At which pressure does the mean nearest-neighbour distance of Al2B2SbN3 (P3m1) reach 1.733 Å, within 0.003 Å? PET-OMAD-S calculations in UPET answer this. The available settings are 0, 5, 10, 15 and 20 GPa, and no others.

The first run, at 0 GPa, gives 1.741 Å. The current result is too high. Because pressure usually brings the atoms closer together, the step goes to 5 GPa. It gives 1.728 Å. Neither 0 GPa nor 5 GPa, two neighbouring settings, gives a result within the tolerance, although 1.733 Å lies between their results. 5 GPa comes closest with 1.728 Å. The interpolated setting is about 3.1 GPa.